Here we search 16 crystals that contain cobalt for one whose net spin moment per atom outside the frozen 4f shells comes to 0.248 μB within 0.040 μB. Calculations with PBE in VASP are run for one candidate at a time. The table below lists the volume per atom for each candidate, taken from earlier calculations.

```
candidate             volume per atom (Å³)
DyFe8Co4 (I4/mmm)                     12.6
TbCo9Si2 (I4_1/amd)                   12.2
Dy2CoGe2 (C2/m)                       19.8
Nd3Co11B4 (P6/mmm)                    12.3
Nd2Co3Si5 (Ibam)                      15.7
Dy13Mg7Co4 (R3m)                      25.2
PrErCo12P7 (P-6)                      12.2
Ho14Mg6CoRh3 (Cm)                     25.9
Sm3AlCoS7 (P6_3)                      21.1
Er3Co3Bi4 (I-43d)                     22.6
TbGa2Co3 (P6/mmm)                     14.9
Sm2Mn2CoSi5 (Ibam)                    15.7
DyCo2As2 (P3_221)                     17.3
Ho2Co4Cu2P5 (I4/mmm)                  13.9
HoCo5Si (P6_3/mmc)                    12.9
TmIn2Co9 (P6_3/mmc)                   13.8
```

A useful guide here comes from earlier results for crystals that contain cobalt. In these, a larger volume per atom is mostly found together with a smaller net spin moment per atom outside the frozen 4f shells, and we chose candidates accordingly. The first candidate is Dy13Mg7Co4, and its net spin moment per atom outside the frozen 4f shells comes out as 0.000 μB. The result is below the target. Following the rule of thumb, we turn to a smaller volume per atom and try Er3Co3Bi4 (22.6 Å³), which gives 0.245 μB. That matches the target of 0.248 μB, and so this crystal is the one sought. The search took two runs in total.